## Search over biaxial strain in the (001) plane for a specified density of Ba3PbO (Pm-3m)

Using PBEsol in GPAW 26.7.0, runs on Ba3PbO (Pm-3m) are made at several values of biaxial strain in the (001) plane until the density comes to 6.64 g/cm³, within 0.01 g/cm³. It should be recorded that runs were possible at -2.4, -1.6, -0.8 and 0 % and at no other settings.

At 0 %, the result was 6.56 g/cm³.

The present result is too low, and because stretching a crystal usually lowers its density, the appropriate side of the range is clear. The next run, at -0.8 %, returned 6.64 g/cm³. The target is thus met within the tolerance, and the search concludes.